# On the isotropic strain required for a given volume per atom of BN (P6_3/mmc)

This section seeks the isotropic strain that brings the volume per atom of BN (P6_3/mmc) to 8.33 Å³ within 0.04 Å³, using a series of PBE+D3(BJ) calculations in the unnamed code. The set of settings at which calculations were possible is limited to -3, -2.4, -1.8, -1.2, -0.6 and 0 %.

The search begins at -0.6 %, where the value obtained is 8.84 Å³. The search has so far produced a value that is too high. As a stretched lattice has more volume per atom, the next run is made at -1.2 %, which returns 8.68 Å³. A straight line through the preceding two runs meets the target at approximately -2.51 %. Since -2.4 % is the nearest setting available, the calculation is made there, giving 8.36 Å³. This lies within the tolerance around the target of 8.33 Å³, and the search ends after three runs.